Using SevenNet with SevenNet-l3i5, runs at several values of the biaxial strain in the (0001) plane are made until the strain normal to the plane of HfTi2V2N5 (R3m) is within 0.20 % of 2.06 %. Runs are available only at the following settings: -1.6, -0.8, +0.8 and +1.6 %.

The search starts at +1.6 %, which gives -1.80 %. Going to -0.8 % is the natural next step, because the value is too low and a crystal that is stretched in a plane usually gets thinner across it. The run at -0.8 % gives 1.01 %. A linear estimate from the last two runs points to about -1.70 %. The run is made at -1.6 %, the nearest available setting, and yields 2.07 %. That falls within the tolerance, which completes the search in three runs.